Our task is to find the share of Na replaced by K for which the refractive index of Na3SbS4 (I-43m) comes to 2.053, allowing a deviation of 0.020. The calculations are done with r2SCAN in the unnamed plane-wave code. The available settings are 0, 33.3, 66.7 and 100 %. Any answer therefore has to be one of these values.

Our first calculation is at 100 %. The result is 1.919. With the starting setting at one extreme and its result too low, the remaining options all lay in one direction. Following that direction, 66.7 % was run next and gave 1.967. The last two runs define a straight line, and it meets the target at about 7 %. Since 0 % is the nearest setting we can use, we run there and find 2.090. Assuming the result changes linearly through the last two runs, the target lies at about 20 %. Using the nearest possible setting, 33.3 %, we obtain 2.012. We were not able to reach the target within the tolerance. It lies between the results for 0 % and 33.3 %, two neighbouring settings, and no setting exists between them. The best we can report is 0 %, with 2.090. A linear estimate places the target of 2.053 at about 16 %.